Which of 16 crystals that contain silicon has a mean nearest-neighbour distance of 1.7484 Å, within 0.0400 Å? To answer this, WC calculations are run in SIESTA 5.4.2 on one candidate after another.

The following table gives the mean atomic mass of each candidate, which is known beforehand.

```
candidate    structure  mean atomic mass (u)
Si3N4           P6_3/m                    20
HfSi         NiAs type                   103
RuSi2         fluorite                    52
TiSiO4          I4_1md                    23
Co2Pt2Si3Ge         Pm                    83
Si3Bi4           P-43m                   131
SrSi2           P4_332                    48
TaSi         rock salt                   105
MgHfSi        P6_3/mmc                    77
ZnSiO3            C2/m                    28
LaCo3Si2        P6/mmm                    62
Si3Ge5Sn2        I-4m2                    68
ZrSi              Cmmm                    60
CaSi              Cmcm                    34
MgSiO3            Cmcm                    20
NbSiGeC            R3m                    51
```

For crystals that contain silicon, it is known from earlier results that the mean atomic mass and the mean nearest-neighbour distance mostly rise together: those with a higher mean atomic mass tend to have a larger mean nearest-neighbour distance. This served as a guide in choosing.

Starting with LaCo3Si2, the calculated mean nearest-neighbour distance is 2.4424 Å. The value exceeds the target, and the search therefore moves to a lower mean atomic mass. For Si3N4, with a mean atomic mass of 20 u, the result is 1.7409 Å. Since this lies within the tolerance, the crystal in question is the one sought, and the search stops after two runs.